Which of the crystals that contain phosphorus has the wanted minimum direct gap

Target: a minimum direct gap of 3.256 eV, within 0.080 eV. Candidates: 10 crystals that contain phosphorus. Each is calculated in turn with r2SCAN in the unnamed plane-wave code. Each candidate's formation energy is already known from earlier calculations, as listed below.

```
candidate	formation energy (eV/atom)
GaInAsP (Pmm2)	-0.4067
AlGa2In3P6 (P31m)	-0.4435
Al5As2P3 (Imm2)	-0.6976
CaCdGeP2 (P6_3mc)	-0.5206
CdSnAsP (I2_12_12_1)	-0.1884
AlGa4Sb3AsP (Cm)	-0.3164
Li3PS4 (I-42m)	-1.0900
TaNbP2O10 (Pm)	-2.2470
Al4P3N (R3m)	-0.6993
B4PN3 (P-43m)	-0.5937
```

Earlier results for crystals that contain phosphorus show that those with a higher formation energy mostly have a smaller minimum direct gap. This guides the choice of candidate.

1. B4PN3 comes first. Its minimum direct gap is 2.112 eV.
2. Too low. Next comes Li3PS4, with a lower formation energy of -1.0900 eV/atom. Result: 3.272 eV.

This crystal meets the target of 3.256 eV, and the search ends after two runs.